Take ZrHfW4 (F-43m). We change its share of W replaced by Mo until the density is 10.059 g/cm³, within 0.300 g/cm³. The calculations are PBE, done in VASP. There are runs at 0, 25, 50, 75 and 100 %. Those are the only settings we can use.

We start at 50 %. The result is 12.473 g/cm³. We are above the target. To learn which way to move, we run at 0 %. The result is 14.985 g/cm³. A linear estimate from the last two points puts the target near 98 %. We run at 100 %, the closest available setting. That gives 9.917 g/cm³. This is close enough to 10.059 g/cm³. We are done, after three runs.